At which biaxial strain in the (001) plane does the Fermi velocity of ZrHfN2 (P4/mmm) reach 10.36 ×10⁵ m/s, within 0.02 ×10⁵ m/s? Calculations with PBEsol in the unnamed plane-wave code answer this. Runs could be performed at 0, +1, +2 and +3 % and at no other settings.

A first calculation at 0 % gives 10.43 ×10⁵ m/s.

With the first run placed at the extreme end of the range and its result too high, the search could only move in one direction. +2 % was therefore tried next, giving 10.21 ×10⁵ m/s.

By a linear estimate from the last two runs, the target lies at about +0.6 %. At +1 %, the nearest setting available, the value is 10.35 ×10⁵ m/s.

That result is within the tolerance, and no further runs were needed.